**Shear strain between [110] and [001] needed for a chosen band gap in Cd5Te4Se (I-4)**

Target: a band gap of 1.824 eV for Cd5Te4Se (I-4), within 0.010 eV. Setting: shear strain between [110] and [001]. Method: PBE0@PBE in GPAW 26.7.0. The structures used here had been relaxed beforehand with a different method, r2SCAN. For this, the options are 0, +2.25, +4.5 and +6.75 %, with nothing outside that list.

The search opens with a run at 0 %. The result is 1.945 eV.

Run one used an extreme setting, and its value was too high. That leaves settings on one side only, and +2.25 % comes next, giving 1.895 eV.

A linear estimate from the last two runs points to about +5.4 %. The closest setting we can use is +4.5 %, and it gives 1.821 eV.

That falls within tolerance, which finishes the search in three runs.